Crystals of four elements: search by band gap

This section searches 15 crystals of four elements for a band gap of 2.25 eV within 0.10 eV, calculating one candidate after another with r2SCAN in VASP.

The table lists the formation energy of each candidate as obtained in earlier calculations.

\begin{tabular}{lrr}
\hline
candidate & structure & formation energy (eV/atom) \\
\hline
Mg2Zn3Se4S & R3m & -1.119 \\
In6Sb3PN2 & Cm & 0.097 \\
Sc3Ti2N3O4 & I-4m2 & -2.465 \\
Al4GaSb2As3 & R3m & -0.401 \\
La3BiCl4O4 & I4mm & -3.028 \\
Si14Ge4SnC & P1 & 0.098 \\
Al2Ni2Cu3Pt3 & Pm & -0.256 \\
Ag2Au3Pd4Sn3 & P-3m1 & -0.229 \\
Y2GaInO6 & R3 & -2.861 \\
ScNb2AlO8 & C222 & -3.201 \\
AlIn3Tl2Sb6 & C222 & -0.131 \\
CdCu2GeTe4 & P1 & -0.173 \\
YMg2SbC & P4/mmm & -0.555 \\
AlGaAg2O4 & P-6m2 & -1.833 \\
La2BeSb2Se & P-6m2 & -0.879 \\
\hline
\end{tabular}

For crystals of four elements, earlier results indicate that the band gap is mostly smaller where the formation energy is higher. The search uses this as a guide.

1. Calculation begins with La2BeSb2Se, which gives 0.69 eV.
2. Since the value lies below the target, Sc3Ti2N3O4 is chosen for its lower formation energy of -2.465 eV/atom. It yields 0.82 eV.
3. Too low. Next: ScNb2AlO8, with a lower formation energy (-3.201 eV/atom). Result: 2.29 eV.

This crystal is the one sought, and the search ends after three runs.